### Solution: choosing the thickness of a film with (11-20) faces that gives MgZn3Se2S2 (P3m1) its wanted electron affinity

Sought is the thickness of a film with (11-20) faces that brings the electron affinity of MgZn3Se2S2 (P3m1) to 3.65 eV, to within 0.02 eV, as calculated with PBE in GPAW. Runs can be done only at 4, 6, 8 and 10 Å.

The first run, at 10 Å, gives 3.70 eV.

Result of the first run: too high, at an extreme setting. That leaves the settings on one side only. Next: 6 Å, which gives 3.56 eV.

Between 6 Å and 10 Å the result crosses the target, so the next run is at 8 Å. It gives 3.65 eV.

Here the result meets the target of 3.65 eV within the tolerance, and the search is finished.